Biaxial strain in the (110) plane needed for the target mean nearest-neighbour distance of PbSe (rock salt)

This report tracks a search for the biaxial strain in the (110) plane that brings the mean nearest-neighbour distance of PbSe (rock salt) to 3.0878 Å within 0.0020 Å, using HSE12 in the unnamed plane-wave code. Calculations can be run at -2.4, -1.2, 0, +1.2 and +2.4 % and at no other settings.

Starting at 0 % gives 3.0835 Å.

So far the result is too low, and stretching a crystal usually moves its atoms apart. The search therefore moves to +1.2 %, giving 3.0888 Å. With 3.0888 Å at +1.2 %, the target is met after two runs.